## Substitution energy among point defects in crystals that contain nitrogen

Among 12 point defects in crystals that contain nitrogen, one is sought whose substitution energy equals -2.301 eV to within 0.100 eV. Candidates are calculated in turn with PET-OMat-S, using UPET 0.3.1. Earlier calculations provide the change in volume per atom for every candidate. These values are given in the following table.

| candidate | crystal structure | defect | change in volume (%) |
|---|---|---|---|
| Ga5In3N8 | P3m1 | Mn-doped, cell of 48 atoms | 0.1 |
| YScInN3 | Imm2 | Sn-doped, cell of 30 atoms | -0.1 |
| TiMo3C2N2 | P-3m1 | Se-doped, cell of 32 atoms | 3.7 |
| Hf4C3N | Pm-3m | B-doped, cell of 32 atoms | 0.7 |
| CuCSN | R3m | Ni-doped, cell of 32 atoms | -1.2 |
| Y2ScInN4 | I-4m2 | Ge-doped, cell of 32 atoms | 0.0 |
| Ta2NbN3 | P3 | W-doped, cell of 36 atoms | -0.3 |
| TaMoN2 | P-3m1 | V-doped, cell of 32 atoms | -0.6 |
| MgGeN2 | Pna2_1 | Si-doped, cell of 32 atoms | -1.4 |
| V3Ga3N8 | Pm | Si-doped, cell of 28 atoms | 1.5 |
| TiCrN2 | P4/mmm | Mn-doped, cell of 32 atoms | 0.3 |
| Hf2Ta3NbN6 | P-6m2 | W-doped, cell of 48 atoms | -0.4 |

Earlier results for point defects in crystals that contain nitrogen show that those with a larger change in volume per atom mostly have a higher substitution energy. This guides the choice of candidates. Starting with Ge-doped Y2ScInN4, one obtains a substitution energy of 0.835 eV. Since the value is too high, Si-doped MgGeN2 is calculated next, its change in volume per atom (-1.4 %) being smaller. The result is -2.308 eV. Since this result is within the tolerance, the crystal in question is the one looked for.